## Which of the crystals that contain platinum has the wanted mean nearest-neighbour distance

The question is which of 9 crystals that contain platinum has a mean nearest-neighbour distance of 2.56 Å, within 0.01 Å. I calculate the mean nearest-neighbour distance with EAM in LAMMPS, one candidate at a time. The table below lists the mean atomic mass of each candidate, which is already known.

| candidate | structure | mean atomic mass (u) |
|---|---|---|
| CoNiPt2 | Cm | 126.95 |
| Fe2CoPt | I4/mmm | 91.43 |
| FePt2 | I4/mmm | 148.67 |
| Fe3Ni7PdPt | Pmmm | 73.32 |
| CoPd2Pt | P2/m | 116.71 |
| AgPtMo6 | Pm-3 | 109.83 |
| Pd3Pt5Mo4 | C2 | 139.87 |
| Fe2Co3Pt3 | R3m | 109.22 |
| CoCuPt2 | Pmmm | 128.16 |

I let earlier results for crystals that contain platinum guide the choice. In those, the mean nearest-neighbour distance is mostly larger where the mean atomic mass is higher. First comes CoPd2Pt. Its mean nearest-neighbour distance is 2.68 Å. Since the result lies above the target, I pick Fe2CoPt, whose mean atomic mass is lower at 91.43 u. It gives 2.56 Å. It falls within the tolerance, so this crystal is the one, found after two runs.